The question is which biaxial strain in the (11-20) plane brings the volume per atom of ZrRuSi (P-62m) to 16.26 Å³, within 0.03 Å³. Runs with PET-MAD-S 1.6 in UPET 0.3.1 are used to find it. The available runs cover the settings 0, +1, +2 and +3 %. No other setting can be run.

A first calculation is made at 0 %. It yields 15.85 Å³. The value obtained so far was too low. It is known that stretching a crystal usually gives it more volume. The next run therefore used +2 %, on the side this points to. It gave 16.27 Å³. This result lies within the tolerance, so the search ends here. An interpolation between the runs places the exact value of 16.26 Å³ at about +1.95 %.